The share of Ge replaced by Si at which VMoGe4 (Cmme) reaches a given shear modulus

At what share of Ge replaced by Si does the shear modulus of VMoGe4 (Cmme) come to 130.3 GPa, within 1.0 GPa? This is answered by calculations with r2SCAN, carried out in the unnamed plane-wave code. The settings covered by the runs are 0, 25, 50 and 87.5 %. No other settings can be checked with this data.

The search starts at 50 %, where the result is 147.3 GPa. Too high so far. A second point is needed to find the direction, and the run at 25 % gives 139.3 GPa. The direction was right, but the step was too short. The next run, at 0 %, gives 130.3 GPa. This is within the tolerance, and the search ends after three runs.